This search varies the share of Te replaced by Se for Cd2Pb3Te5 (C2/m) until its volume per atom comes within 0.20 Å³ of 32.19 Å³. Each run uses SevenNet-0 in SevenNet 0.13.0. Runs are possible only at 0, 20, 60, 80 and 100 %.

Starting at 100 %, the calculation returns 27.51 Å³. The opening run takes an extreme setting. Its value comes out too low, so only the settings on one side stay in play. Next is 60 %, which gives 29.64 Å³. A straight line through the last two runs reaches the target near 12 %. The nearest available setting is 20 %, which gives 31.75 Å³. The direction is right, but the step is too short. At 0 %, the value becomes 32.75 Å³. The search ends without a match. The target of 32.19 Å³ lies between the results for 0 % and 20 %, two neighbouring settings, yet both miss by more than the tolerance. 20 % comes closest and gives 31.75 Å³. Linear interpolation puts the target at about 11 %.